SiGe2Sn (P3m1): finding the right biaxial strain in the (0001) plane for a target maximum zone-centre phonon frequency without LO shift

So for SiGe2Sn (P3m1), we're looking for the biaxial strain in the (0001) plane where the maximum zone-centre phonon frequency without LO shift comes out at 344.5 cm⁻¹, within 1.0 cm⁻¹. The runs are LDA, done in the unnamed plane-wave code. Runs are possible at 0, +1, +2 and +3 %. That's the full list.

Start with 0 %. It comes out at 355.4 cm⁻¹. The first run used the extreme setting. Its value came out too high. That leaves one direction. We try +1 % and get 352.4 cm⁻¹. The straight line through the last two results reaches the target near +3.6 %. So next is +3 %, the closest we have. That gives 342.1 cm⁻¹. Now we've bracketed it. The answer is somewhere between +1 % and +3 %. Next run: +2 %. Result: 348.1 cm⁻¹. We cannot meet the target of 344.5 cm⁻¹ with any setting. The two neighbours +2 % and +3 % bracket it. Each one misses. The closer one is +3 %, at 342.1 cm⁻¹. Straight-line interpolation gives about +2.6 %.